Goal: an electron affinity of 3.46 eV, within 0.10 eV, among 13 films with (100) faces. Method PBE, program GPAW, one crystal per run.

Earlier calculations give the following band gap for the candidates.

```json
[
  {"candidate": "NbVO5(100)", "crystal structure": "Pmn2_1", "film": "3.7 Å", "band gap (eV)": 2.38},
  {"candidate": "Si2GeC(100)", "crystal structure": "Pmn2_1", "film": "8.6 Å", "band gap (eV)": 0.39},
  {"candidate": "NaLaTi2O6(100)", "crystal structure": "I-42m", "film": "5.5 Å", "band gap (eV)": 3.15},
  {"candidate": "HfNF(100)", "crystal structure": "Pmn2_1", "film": "6.6 Å", "band gap (eV)": 2.16},
  {"candidate": "Si4GeSn(100)", "crystal structure": "Imm2", "film": "6.0 Å, H-capped", "band gap (eV)": 1.12},
  {"candidate": "HfTiO4(100)", "crystal structure": "Pmn2_1", "film": "3.9 Å", "band gap (eV)": 4.26},
  {"candidate": "Cs2TeC2SN2(100)", "crystal structure": "–", "film": "8 Å, Te at the surface", "band gap (eV)": 3.54},
  {"candidate": "Ga2InAs3(100)", "crystal structure": "I-4m2", "film": "10.4 Å", "band gap (eV)": 0.68},
  {"candidate": "NaLiC2(100)", "crystal structure": "Imm2", "film": "6.1 Å", "band gap (eV)": 3.37},
  {"candidate": "AlGa4As5(100)", "crystal structure": "I-4", "film": "18.2 Å", "band gap (eV)": 0.82},
  {"candidate": "ZnSiO3(100)", "crystal structure": "C2/m", "film": "5.9 Å", "band gap (eV)": 3.01},
  {"candidate": "GaCuS2(100)", "crystal structure": "Pmn2_1", "film": "5.7 Å", "band gap (eV)": 1.00},
  {"candidate": "Si3C(100)", "crystal structure": "Fmm2", "film": "6.8 Å", "band gap (eV)": 0.59}
]
```

The choice of candidates relies on earlier results for films with (100) faces, in which a larger band gap has mostly come with a smaller electron affinity. Began with NaLaTi2O6(100), which gives 2.37 eV. To bring the result up, HfNF(100) is calculated next, with a smaller band gap of 2.16 eV. It gives 2.71 eV. Below target, so smaller band gap next: Si4GeSn(100), band gap 1.12 eV, gives 3.47 eV. This is the crystal sought. Search closed.